## Matching a set value of minimum direct gap in a screen of crystals of space group P-4m2

The search concerned 10 crystals of space group P-4m2. A minimum direct gap of 4.9 eV, with a tolerance of 0.1 eV, was to be found, and the candidates were calculated one at a time at the AM05 level with SIESTA 5.4.2.

The mean nearest-neighbour distance of each candidate is known from earlier calculations and is listed below.

```
candidate	mean nearest-neighbour distance (Å)
ZnCdTe2	2.72
Rb3K3Cu2O2	2.90
Hf2SiGeO8	1.73
Al2SbP	2.49
KMgScN2	2.30
Rb3K3Ag2O2	2.93
SiGe3	2.44
Pb2SeS	2.88
AlBP2	2.12
ScTaO4	2.01
```

In earlier results for crystals of space group P-4m2, candidates with a larger mean nearest-neighbour distance mostly showed a smaller minimum direct gap. The search is directed accordingly.

The calculations began with KMgScN2, whose minimum direct gap came out as 2.5 eV. The value falls short of the target. Accordingly, Hf2SiGeO8, whose mean nearest-neighbour distance is smaller at 1.73 Å, was calculated next and yielded 4.9 eV. The target of 4.9 eV is thus met within the tolerance, and the search is concluded after two runs.